# BP (wurtzite): reaching a target lattice parameter c by varying the share of P replaced by Sb

The aim is a lattice parameter c of 5.970 Å for BP (wurtzite), within 0.040 Å, by changing the share of P replaced by Sb. Each setting was calculated with r2SCAN, using the unnamed plane-wave code. Keep in mind that we can only run the calculations at 0, 16.7, 66.7, 83.3 and 100 %, so the answer has to be one of those settings.

At 0 %, the starting point, the result is 5.296 Å. Starting at an extreme setting has a useful consequence here: the value was too low, so every remaining candidate lies on the same side. The next run used 16.7 % and returned 5.427 Å. The last two points, joined by a straight line, hit the target at about 86 %. The nearest setting to that is 83.3 %, which comes out at 5.963 Å. This is close enough to the target of 5.970 Å, and the search ends after three runs.